# Screening crystals of space group P3m1 for a target effective hole mass

The task is to find, among 9 crystals of space group P3m1, a crystal whose effective hole mass is 0.9 mₑ within 0.1 mₑ. Each candidate is computed in turn with rev-vdW-DF2 in VASP 6.6.1.

For each candidate, the band gap from earlier calculations is listed here.

```
candidate     band gap (eV)
YGe2SbTe5               0.5
ZrHfSn2Se4S4            0.5
HgPb2I6                 1.2
HfTiS4                  0.3
Ba3SnI8                 1.6
LiBiNF                  1.5
Ca3SnCl8                2.5
W2Te3Se                 0.7
MgPbS2                  1.1
```

To guide the choice, we use a trend from earlier results for crystals of space group P3m1: those with a larger band gap mostly have a larger effective hole mass.

1. Starting with MgPbS2, the calculation gives an effective hole mass of 0.7 mₑ.
2. As the value falls short of the target, the next candidate should have a larger band gap. This is HgPb2I6, at 1.2 eV, which gives 0.9 mₑ.

Here we have found the crystal in question, and no further run is needed.